We seek the share of Li replaced by Ag for which the lattice parameter c of LiBeP (P4/nmm) equals 6.3717 Å within 0.0200 Å. The calculations are done with PET-OMat-S using UPET 0.3.1. Calculations could be carried out at 0, 25, 50, 75 and 100 % and at no other settings.

The first run, at 75 %, gives 6.3077 Å. The value falls short of the target. A second run at 50 % is needed to find the direction. It yields 6.2144 Å.

A straight line through the last two runs reaches the target at about 92 %. The nearest available setting is 100 %. It gives 6.3626 Å. The result falls within the tolerance. In total, the search took three runs.